Given 13 crystals of space group P-3m1, we look for one whose band gap equals 3.481 eV within 0.100 eV, calculating candidates one by one with GLLB-SC in GPAW. The geometries used here come from an earlier relaxation with r2SCAN.

The candidates and their known mean atomic masses:

| candidate | mean atomic mass (u) |
|---|---|
| Rb2PdC2 | 60 |
| CaCd2As2 | 83 |
| Ge3Te2Se | 92 |
| Ca2MgS3 | 33 |
| Hf2CN4 | 61 |
| SrCa2P2 | 46 |
| BaCd2As2 | 102 |
| SrCd2As2 | 92 |
| Pb3Te2Se | 159 |
| Ca2MgTe3 | 81 |
| CaZn2P2 | 47 |
| BaMg2N2 | 43 |
| Si5Ge | 36 |

Earlier results for crystals of space group P-3m1 show that those with a higher mean atomic mass mostly have a smaller band gap. This guides the choice of the next candidate.

1. A first calculation, for Ca2MgTe3, yields a band gap of 3.261 eV.
2. The result is below target, so a lower mean atomic mass is called for. Rb2PdC2 has 60 u and comes out at 3.525 eV.

This crystal is the one sought, and the search ends.